**Locating a crystal with a specified formation energy among crystals of three elements**

Among 12 crystals of three elements, we look for one whose formation energy lies within 0.1000 eV/atom of −0.7580 eV/atom. The calculations use SIESTA 5.4.2 at the PBE level, one candidate at a time. Values of volume per atom from earlier calculations are available for all candidates:

| candidate | structure | volume per atom (Å³) |
|---|---|---|
| ScGaO3 | P6_3/mmc | 11.4 |
| LaScO3 | Pnma | 13.6 |
| LaAsO4 | Cmc2_1 | 13.1 |
| ScGaO3 | Pnma | 10.5 |
| GaInP2 | Aem2 | 24.0 |
| Ga3AlN4 | P-43m | 11.6 |
| TiGeO4 | Cmmm | 10.4 |
| Hf2TaC3 | P-3m1 | 12.1 |
| Al3Sb2P | Imm2 | 27.0 |
| Ti2ZnPt | P4mm | 15.8 |
| ScAl3N4 | Pm-3m | 9.4 |
| Zn3HgS4 | P3m1 | 21.4 |

In earlier results for crystals of three elements, crystals whose volume per atom is larger mostly have a formation energy that is higher as well. This trend steers the search.

For the first candidate, ScGaO3 (P6_3/mmc), the result is −2.7184 eV/atom.

The last result is short of the target, so the search moves to GaInP2, which has a larger volume per atom (24.0 Å³). It returns −0.3147 eV/atom.

The last two results, joined by a straight line, indicate a volume per atom of around 21.7 Å³. The closest candidate still available is Zn3HgS4 (21.4 Å³). Its result is −0.7734 eV/atom.

With this result inside the tolerance, the crystal sought has been found.